**Density of GaIn3TeSe3 (Pm) as a function of biaxial strain in the (001) plane**

Calculations with PET-MAD-S 1.6+D3(BJ) in UPET are used to find the biaxial strain in the (001) plane at which the density of GaIn3TeSe3 (Pm) comes to 5.50 g/cm³, allowing a deviation of 0.01 g/cm³. It should be understood that results can be obtained solely at -2.25, -1.5, -0.75 and 0 %.

At -0.75 %, the starting point, the result is 5.55 g/cm³.

The next run uses 0 % and gives 5.50 g/cm³. This setting was chosen because the value so far was too high, and stretching a crystal usually lowers its density.

It agrees with the target of 5.50 g/cm³ within the tolerance, which concludes the search.